We search 11 crystals with the half-Heusler structure for a minimum optical phonon frequency of 226.5 cm⁻¹, with a tolerance of 4.0 cm⁻¹. Candidates are calculated one by one using PBE in GPAW. For each candidate the mean nearest-neighbour distance is already known from previous calculations, as shown below.

```
candidate,mean nearest-neighbour distance (Å)
MgCuSn,2.70
TaFeSb,2.58
LiMgAl,2.73
PtMoSi,2.56
NiMoSi,2.43
MgNiBi,2.71
NiPtSi,2.40
PdMoSi,2.57
ZrCoP,2.47
GaAgSi,2.65
AlGaAu,2.65
```

Earlier results for crystals with the half-Heusler structure suggest a rule. Those with a larger mean nearest-neighbour distance mostly show a lower minimum optical phonon frequency, and this steers the choice.

The search begins with MgCuSn, which gives 155.5 cm⁻¹.

We need a higher value and therefore a smaller mean nearest-neighbour distance. The next candidate, ZrCoP (2.47 Å), yields 257.3 cm⁻¹.

A straight line through the last two results puts the target at a mean nearest-neighbour distance of about 2.54 Å. Of those left, PtMoSi comes nearest (2.56 Å), and it gives 210.4 cm⁻¹.

This search ends after three runs with no match for the target of 226.5 cm⁻¹. By the search rule, the mean nearest-neighbour distance of the wanted crystal should lie between 2.47 Å and 2.56 Å. No candidate left on the list has a mean nearest-neighbour distance there. The best result so far was that of PtMoSi, at 210.4 cm⁻¹.